Among 9 crystals of space group R-3m that contain oxygen, we want one with a band gap of 1.5 eV, give or take 0.1 eV. The calculations use HSE06@PBE in GPAW and treat one candidate per run. Before these calculations, the structures had been relaxed with r2SCAN. We already have the mean atomic mass for all candidates, as listed here.

```
candidate  mean atomic mass (u)
K2MgC2O6                     20
K2CaC2O6                     22
K2SrC2O6                     26
Sr3Nb2O8                     44
MgZnO2                       30
ZrGeO4                       38
Ba2ZnB2O6                    42
InAgO2                       64
Sn2SO3                       53
```

To choose the next candidate, the workflow relies on earlier results for crystals of space group R-3m that contain oxygen: in these, a higher mean atomic mass mostly comes with a smaller band gap.

The search begins with K2CaC2O6, whose band gap is 6.5 eV. Too high, so we choose a higher mean atomic mass. The next candidate is InAgO2 (64 u), which gives 1.5 eV. That settles it after two runs: this crystal is the one we were looking for.